The task is to pick, from 11 crystals of four elements, one with a band gap of 0.656 eV, allowing 0.100 eV either way. The band gap of each candidate is calculated with HSE06@PBE in GPAW, one at a time. Keep in mind that a different method, PBE, was used to relax the crystal structures before these calculations were done. Here are the candidates with their mean atomic mass, which is known in advance.

| candidate | mean atomic mass (u) |
|---|---|
| KGe2BiP4 (I-4) | 64.65 |
| ZrHfSnO6 (P3m1) | 53.82 |
| HfSiGe2O8 (Immm) | 39.99 |
| HfCd2SnO6 (I4/m) | 61.80 |
| Rb2Ge2I3Cl3 (Pmmm) | 80.32 |
| KNbSO2 (P4mm) | 39.21 |
| Al6Sb3As2P (Cm) | 59.00 |
| Al2GaIn5N8 (Pm) | 50.62 |
| CsGeI2Br (Fmmm) | 107.85 |
| Sr2WMoO8 (I-4) | 48.59 |
| SrZrAl2O6 (P4/mmm) | 32.88 |

For crystals of four elements, earlier results show that the mean atomic mass and the band gap mostly move in opposite directions, so that a higher mean atomic mass goes with a smaller band gap. We used this trend to pick the next candidate.

First we calculate KNbSO2, which gives 3.096 eV. Since we are above the target, we look for a higher mean atomic mass. For KGe2BiP4 it is 64.65 u, and the result is 0.592 eV. That matches the target of 0.656 eV, and so this crystal is the one sought. The search took two runs in total.